One candidate at a time, PBEsol calculations in the unnamed code give the shortest interatomic distance of 11 crystals that contain platinum, with the aim of reaching 2.72 Å within 0.01 Å. Each candidate's mean atomic mass is known beforehand and is shown in the following table.

| candidate | mean atomic mass (u) |
|---|---|
| Sn2Pt (Fm-3m) | 144.17 |
| MnPt (P4/mmm) | 125.01 |
| PtGe (Pnma) | 133.86 |
| In2Pt (Fm-3m) | 141.57 |
| TiPt3 (Cu3Au type) | 158.28 |
| InPt3 (Cu3Au type) | 175.01 |
| SnPt (NiAs type) | 156.90 |
| PtS (P4_2/m) | 113.57 |
| SnPt3 (Cu3Au type) | 175.99 |
| Al3Pt2 (P-3m1) | 94.22 |
| VPt3 (Cu3Au type) | 159.05 |

The search is guided by earlier results for crystals that contain platinum, in which those with a higher mean atomic mass mostly also have a larger shortest interatomic distance.

The first result is that of MnPt: 2.68 Å. The result is too low. Turning to a higher mean atomic mass, the next candidate is PtGe (133.86 u), which gives 2.48 Å. The rule of thumb does not hold for PtGe, whose result moved away from the target. Other factors besides the mean atomic mass play a part, and the search goes on. With the value too low, a candidate with a higher mean atomic mass follows. SnPt3, whose mean atomic mass is 175.99 u, gives 2.83 Å. According to a straight line through the last two results, a mean atomic mass of about 162.75 u should meet the target. The closest of the remaining crystals is VPt3, with 159.05 u, which gives 2.74 Å. The last two results, joined by a straight line, point to a mean atomic mass of about 155.29 u. Running SnPt (156.90 u), the nearest remaining, gives 2.72 Å. This crystal is the one that was looked for, and the search ends after five runs.